## Choice of a crystal with a prescribed band gap from crystals that contain tungsten

To find which of 10 crystals that contain tungsten has a band gap of 1.160 eV within 0.007 eV, I calculated the candidates one by one using GPAW at the HSE06@PBE level. The crystal structures were relaxed beforehand with a different method, r2SCAN+rVV10.

Below, each candidate is listed with its mean atomic mass, which is already known.

| candidate | mean atomic mass (u) |
|---|---|
| WO2 (P6_3/mmc) | 71.9 |
| WMo3Se8 (Pmm2) | 92.0 |
| W2Mo2Se7S (P3m1) | 95.4 |
| WMo3O8 (Pmm2) | 50.0 |
| W2TeSe2S (Pm) | 114.2 |
| W2Mo2TeSe7 (Cm) | 103.3 |
| W2MoTe6 (P3m1) | 136.6 |
| WMoTeSe3 (Cm) | 107.4 |
| WTeSe (Pm) | 130.1 |
| WMoTe3Se (P2_1/m) | 123.6 |

Earlier results for crystals that contain tungsten show that those with a higher mean atomic mass mostly have a smaller band gap, and I used this to guide the choice.

A first calculation for W2TeSe2S gave 1.211 eV. With the result too high, a higher mean atomic mass was called for, and WMoTe3Se (123.6 u) came next, giving 1.163 eV. Its value matches the target of 1.160 eV within the tolerance, so this is the crystal I was looking for.